## Progress report: searching crystals of space group I4/m for a chosen volume per atom

This search covers 10 crystals of space group I4/m. The aim is a volume per atom of 13.28 Å³, with a tolerance of 0.10 Å³, and the volume per atom is computed with SevenNet-l3i5 in SevenNet for one candidate at a time. The mean atomic mass is already known for each candidate and is listed in the table below.

```
candidate  mean atomic mass (u)
CuPb2TeO6                  70.2
Sr2ScVO6                   36.7
Zr4CrN5                    48.7
NiPt4                     167.8
CdSn4Se5                   98.2
Sr2CoWO6                   51.4
Ca2ZrNbO6                  36.0
TaPb2BiO6                  90.0
La2AlGaO6                  47.1
Sr2HfTiO6                  49.8
```

Within crystals of space group I4/m, earlier results link a higher mean atomic mass to a larger volume per atom in most cases. This relation shapes the choice of candidates.

Our first calculation was for Sr2CoWO6. Its volume per atom is 12.94 Å³.

Too low. We therefore moved to a higher mean atomic mass and took CuPb2TeO6, with 70.2 u. It yields 13.24 Å³.

This is within the tolerance, so this crystal is the one sought.